**The band gap of crystals of three elements and a search for a set value**

We search 11 crystals of three elements for a band gap of 1.583 eV, allowing 0.070 eV. One candidate at a time is calculated with PBE+D3(BJ) in VASP 6.6.1. Previous calculations supply the formation energy for all candidates. They are collected in the following table.

| candidate | structure | formation energy (eV/atom) |
|---|---|---|
| LaTaCl8 | P2 | -1.78 |
| InSbS3 | R3m | -0.50 |
| Re2Se3S | P-6m2 | -0.17 |
| TiSn2Se6 | P-3m1 | -0.58 |
| VSbSe4 | P-6m2 | -0.26 |
| TiReS4 | P-6m2 | -0.85 |
| SbI3F8 | P-1 | -1.70 |
| PtSnTe4 | C2/m | -0.25 |
| ScB6N7 | Fmm2 | -1.08 |
| TiBr3Cl | C2 | -1.46 |
| Sc2Te2Se | R3m | -1.33 |

Guide for the search: in earlier results for crystals of three elements, a higher formation energy mostly came with a smaller band gap.

The first candidate is TiSn2Se6, with a band gap of 0.000 eV. This is too low, so the next candidate has a lower formation energy: LaTaCl8, at -1.78 eV/atom. It gives 2.111 eV. A straight line through the last two points reaches the target at a formation energy near -1.48 eV/atom. Closest among the rest is TiBr3Cl, with -1.46 eV/atom, giving 1.627 eV. That meets the tolerance. The search ends here after three runs.